# Search for a target onset of strong absorption among crystals of space group I-42d

The aim is to find which of 8 crystals of space group I-42d has an onset of strong absorption of 2.1 eV, within 0.1 eV. The onset of strong absorption is calculated with PBEsol in VASP 6.6.1, one candidate at a time. From earlier calculations, the minimum direct gap is known for every candidate. The values are shown below.

| candidate | minimum direct gap (eV) |
|---|---|
| Zn2SiO4 | 2.797 |
| AlAgSe2 | 1.079 |
| MgGeP2 | 1.292 |
| ScCuS2 | 1.334 |
| MgSiAs2 | 1.061 |
| MgSiP2 | 1.146 |
| ZnSnP2 | 0.817 |
| CuBS2 | 1.634 |

The choice is guided by earlier results for crystals of space group I-42d, in which a larger minimum direct gap was mostly accompanied by a higher onset of strong absorption. The calculation for AlAgSe2, the first candidate, gives 2.7 eV. Since the result is above the target, a crystal with a smaller minimum direct gap is chosen next. This is ZnSnP2, whose minimum direct gap is 0.817 eV, and its result is 1.8 eV. A straight line fitted to the previous two results reaches the target at a minimum direct gap of about 0.904 eV. Of those not yet calculated, MgSiAs2 (1.061 eV) comes nearest and yields 2.2 eV. This is close enough to the target of 2.1 eV, and the search among the crystals ends here.